**Share of Se replaced by Sb and the lattice parameter c of CdSe (wurtzite)**

We seek the share of Se replaced by Sb that brings the lattice parameter c of CdSe (wurtzite) to 7.19 Å, within 0.02 Å, using PET-MAD-S 1.6 calculations in UPET. The admissible settings are 0, 5.56, 12.5 and 25 %, and no others.

Starting at 25 %: 7.44 Å. Since the first run already sat at an end of the range and came out too high, every remaining candidate lies on one side of it. Next: 12.5 %. Result: 7.20 Å. This is close enough to the target, and the search ends here after two runs.